**Tuning the surface energy of Zr2InC (P6_3/mmc) by thickness of a film with (10-10) faces**

For Zr2InC (P6_3/mmc), which thickness of a film with (10-10) faces gives a surface energy of 2.23 J/m² within 0.01 J/m²? Calculations with PBEsol in the unnamed code decide. Given: calculations can be carried out at 5.8, 8.7, 11.5 and 14.4 Å and at no intermediate or further setting.

Starting at 11.5 Å: 2.38 J/m². The value is too high. One run does not give the direction, so a second run follows at 5.8 Å: 2.23 J/m². This is within the tolerance, and the search ends.